For KCdF3 (cubic perovskite), we looked for the pressure at which the volume per atom was 15.7 Å³, give or take 0.1 Å³. We ran r2SCAN in the unnamed code at one setting after another. We could only run calculations at 0, 3, 6 and 12 GPa, so we limited the search to these settings.

Our first run was at 12 GPa. It gave 14.8 Å³.

At this point the value was too low. We knew that pressure lowers the volume per atom, so we chose 3 GPa as the next setting, on the side that this pointed to. It gave 16.2 Å³.

Using a linear estimate from the last two runs, we expected the target at about 6.2 GPa. The run at 6 GPa, the nearest available setting, gave 15.6 Å³.

That was close enough, and the search ended here.